# Screening zirconium-doped crystals by change in volume per atom: a guide for beginners

Our question is which of 11 zirconium-doped crystals has a change in volume per atom of -3.0 %, allowing a tolerance of 0.1 %. We calculate the change in volume per atom with PBE+D3(BJ) in VASP, one candidate after another. Before we start, it helps to look at what earlier calculations tell us. The following table gives the distance to the site's neighbours for each candidate.

\begin{tabular}{lrrr}
\hline
candidate & crystal structure & defect & mean distance to neighbours (Å) \\
\hline
Bi3SbTe6 & Cm & Zr-doped, cell of 30 atoms & 2.938 \\
LiTi3S6 & P-3m1 & Zr-doped, cell of 30 atoms & 2.526 \\
Bi2Sb2Te3Se3 & R3m & Zr-doped, cell of 30 atoms & 2.744 \\
Hf4Te3Se3S2 & P3m1 & Zr-doped, cell of 36 atoms & 2.779 \\
HfSe2 & CdI2 type & Zr-doped, −1.5\% biaxial strain in the (0001) plane, cell of 27 atoms & 2.673 \\
HfSeS & P3m1 & Zr-doped, cell of 27 atoms & 2.621 \\
Hf3SeS5 & P3m1 & Zr-doped, cell of 36 atoms & 2.559 \\
HfSnSeS3 & P3m1 & Zr-doped, cell of 24 atoms & 2.622 \\
Hf2Te2SeS & P3m1 & Zr-doped, cell of 36 atoms & 2.870 \\
PtSnSe4 & P-3m1 & Zr-doped, cell of 24 atoms & 2.689 \\
LaIBr & P-6m2 & Zr-doped, cell of 24 atoms & 3.005 \\
\hline
\end{tabular}

A helpful pattern comes from earlier results for zirconium-doped crystals: when the distance to the site's neighbours is larger, the change in volume per atom is mostly smaller. We use this to decide where to look.

The first candidate is Zr-doped Hf2Te2SeS, and the calculation gives a change in volume per atom of 0.0 %. The result is too high. Following our rule, we turn to Zr-doped LaIBr, which has a larger distance to the site's neighbours of 3.005 Å, and obtain -3.0 %. That is close enough to -3.0 %, which makes this crystal the one we wanted. We needed two runs to find it.